## Searching over the biaxial strain in the (11-20) plane for a wanted volume per atom in Y2SO2 (P-3m1)

The question is at what biaxial strain in the (11-20) plane the volume per atom of Y2SO2 (P-3m1) equals 16.986 Å³, give or take 0.030 Å³. Each run is a PET-OMat-S calculation in UPET. Calculations can be done at -1, 0, +1 and +2 % and at no other setting.

A first run at 0 % comes out at 16.581 Å³.

So far the result is too low. We know that stretching a crystal usually gives it more volume. That points to +1 %, which gives 16.786 Å³.

A straight line through the last two runs reaches the target at about +2.0 %. The nearest available setting is +2 %, which gives 16.996 Å³.

Good enough. The search is finished.

For reference, the full set of runs in the order they were done:

```json
[
  {"strain (%)": 0, "volume per atom (Å³)": 16.581},
  {"strain (%)": 1, "volume per atom (Å³)": 16.786},
  {"strain (%)": 2, "volume per atom (Å³)": 16.996}
]
```